Our question concerns ZrO2 (Pca2_1): what strain along [010] under uniaxial stress brings its transverse strain to -0.85 %, give or take 0.08 %? To find out, we run PBE calculations in CP2K. Only -3, -1.5, +1.5 and +3 % are available as settings for the runs, and any answer must be chosen from among them.

At -1.5 %, where we start, the calculation gives 0.42 %. Our current result is too high, and we know that a crystal that is stretched in one direction usually shrinks across it. This tells us which side of the range to search, and the next run, with +3 %, gives -0.82 %. This lies within the tolerance of the target, so the search ends here.